## Adjustment of strain along [0001] under uniaxial stress to reach a set volume per atom for InAlSb2 (R3m)

For InAlSb2 (R3m), the strain along [0001] under uniaxial stress giving a volume per atom of 33.014 Å³, to within 0.040 Å³, was sought through a series of calculations with PBE in Quantum ESPRESSO 7.5. The runs were restricted to the following settings: -3, -2, -1 and 0 %.

At −2 %, the starting point, the result was 32.760 Å³. It was known that stretching a crystal usually gives it more volume. As the value was too low, 0 % was chosen next, and it gave 33.129 Å³. From the last two runs, a linear estimate placed the target at roughly −0.6 %. The nearest setting available was −1 %, which gave 32.943 Å³. The results for the neighbouring settings −1 % and 0 % lay on either side of 33.014 Å³, and both were outside the tolerance. The closest was 32.943 Å³, obtained with −1 %. Interpolating linearly between the two results gave about −0.6 % for the target.

The table below gives every run described above, in the order of execution.

```
strain (%)  volume per atom (Å³)
−2                        32.760
0                         33.129
−1                        32.943
```